**Targeting a specified minimum direct gap in ZnS (P6_3mc) through control of biaxial strain in the (0001) plane**

Calculations with PBE, performed in VASP, are used to determine the biaxial strain in the (0001) plane at which the minimum direct gap of ZnS (P6_3mc) equals 1.88 eV to within 0.03 eV. Within this study, a crystal can be evaluated at 0, +1.2, +2.4 and +3.6 % only.

The first run, at +2.4 %, gives 1.83 eV. The value is too low. Since one run alone does not indicate the direction, a further calculation is performed at +3.6 %. It yields 1.71 eV. The last step moved away from the target. The next run is therefore made on the other side, at +1.2 %, and gives 1.96 eV. The search ends without a setting that satisfies the tolerance. Between the neighbouring settings +1.2 % and +2.4 % the result passes the target of 1.88 eV, but neither is close enough. The best available is +2.4 %, at 1.83 eV. Linear interpolation places the target at about +1.9 %.